Calculations with PBEsol in VASP are used to find out at which biaxial strain in the (111) plane the electronic permittivity of LiH (rock salt) equals 4.757, within 0.007. Only the following settings are available for runs: -3, -2, -1 and 0 %.

A first calculation at 0 % yields 4.716. An initial calculation at the limit of the range gave a value below the target. Only settings in one direction are therefore left, and -1 % follows with 4.758. We have reached the target of 4.757 within the tolerance, which ends the search.